Among 11 crystals that contain germanium, one with a density of states near the Fermi level of 0.460 states/eV per atom is sought. The tolerance is 0.020 states/eV per atom. Candidates are calculated one after another with vdW-DF-cx in SIESTA. The structures used here come from an earlier relaxation with r2SCAN.

The following table gives the mean atomic mass of each candidate, known beforehand.

```
candidate,mean atomic mass (u)
Si4GeSn3 (Cm),68
HfPdGe (P4/nmm),119
Ti3WSi2Ge2 (Pm),66
SiGe2C (Cm),46
CoNi3SiGe3 (Pm),60
Ni3IrSiGe3 (Pm),77
Ta3WSi2Ge2 (Pm),116
Ni3RuSiGe3 (Pm),65
Si3Ge2PbC2 (P3m1),58
Ta2SiGe (Immm),116
GeAs2Te2S2 (I-4m2),77
```

Within crystals that contain germanium, the density of states near the Fermi level is mostly higher where the mean atomic mass is higher. This rule from earlier results directs the search.

Si4GeSn3 is calculated first. It gives 0.030 states/eV per atom. The value is below the target. The next candidate should have a higher mean atomic mass. HfPdGe has 119 u, and it gives 0.706 states/eV per atom. Too high a value calls for a lower mean atomic mass. The next candidate is Ni3IrSiGe3, at 77 u. The result is 0.310 states/eV per atom. This result is too low. A crystal with a higher mean atomic mass is therefore next. This is Ta3WSi2Ge2, with a mean atomic mass of 116 u. It gives 0.446 states/eV per atom. This is within the tolerance. This crystal is the one sought.